### Finding a target density among crystals of space group Amm2

The task is to find, among 11 crystals of space group Amm2, one with a density of 3.6 g/cm³, within 0.4 g/cm³. Candidates are calculated one by one with PBEsol in GPAW 26.7.0. The table gives the mean atomic mass, known for all candidates.

```
candidate,mean atomic mass (u)
Si3PbC4,42
TaNbB2,74
NbAl2CoNi2,54
CoAuB2,69
Co5PdSiGe2,64
ZnCoCu4Pb2Se8,89
Na4CrSO8,22
WMo5C6,61
Al5Cu,33
NaLiCl2,25
RbB3C5,20
```

The choice rests on earlier results for crystals of space group Amm2. In these, the mean atomic mass and the density mostly rise together.

NbAl2CoNi2 is calculated first. It gives 7.1 g/cm³. The result is above the target. So the next pick is Al5Cu, with a lower mean atomic mass of 33 u. It gives 3.6 g/cm³. This is the crystal that was sought.